The target is a defect formation energy of 2.175 eV, within 0.070 eV, among 15 sulfur vacancies. Each candidate's defect formation energy is calculated in turn with PBE+D3(BJ) in GPAW.

The maximum shift of a host atom for each candidate, from earlier calculations:

| candidate | crystal structure | defect | max. shift of a host atom (Å) |
|---|---|---|---|
| Nb2TeSeS2 | P3m1 | S vacancy (site 1 of 2), cell of 23 atoms | 0.478 |
| HfTiSn2S8 | P3m1 | S vacancy (site 2 of 8), cell of 35 atoms | 0.715 |
| ZrTiSe2S2 | P3m1 | S vacancy (next to 3 Ti), −3% biaxial strain in the (0001) plane, cell of 23 atoms | 0.187 |
| VMoS4 | P-6m2 | S vacancy (next to 3 V), cell of 23 atoms | 0.512 |
| W2Mo2Se5S3 | P3m1 | S vacancy (site 3 of 3), cell of 35 atoms | 0.091 |
| WMo3Se2S6 | P3m1 | S vacancy (site 3 of 6), cell of 35 atoms | 0.034 |
| Nb2SeS3 | P3m1 | S vacancy (site 2 of 3), cell of 23 atoms | 0.316 |
| W4TeS7 | P3m1 | S vacancy (site 7 of 7), cell of 35 atoms | 0.039 |
| Bi4Te3S3 | Cm | S vacancy (site 2 of 3), cell of 29 atoms | 0.416 |
| ReMo3S8 | Pmm2 | S vacancy (site 3 of 4), cell of 23 atoms | 0.042 |
| WMoTe2S2 | P3m1 | S vacancy (next to 3 W), cell of 23 atoms | 0.082 |
| TaNbSe3S | P3m1 | S vacancy, cell of 23 atoms | 0.381 |
| WMoS4 | P-6m2 | S vacancy (next to 3 Mo), +2% biaxial strain in the (0001) plane, cell of 23 atoms | 0.046 |
| TaWSe2S2 | P3m1 | S vacancy (next to 3 W), cell of 23 atoms | 0.043 |
| Mo2Se3S | P-3m1 | S vacancy, cell of 35 atoms | 0.117 |

For sulfur vacancies, earlier results show a lower defect formation energy mostly in those with a larger maximum shift of a host atom. The search follows this.

The S vacancy in TaNbSe3S comes first. The calculation gives 3.098 eV. Above the target. The S vacancy in HfTiSn2S8 has a larger maximum shift of a host atom, 0.715 Å, and gives 1.793 eV. The value is too low, so a smaller maximum shift of a host atom is needed. The S vacancy in VMoS4, at 0.512 Å, gives 2.062 eV. The last two results give a linear estimate of about 0.427 Å for the maximum shift of a host atom. Among the remaining candidates, the S vacancy in Bi4Te3S3 is nearest at 0.416 Å. It gives 2.211 eV. This is the crystal in question. The search is finished after four runs.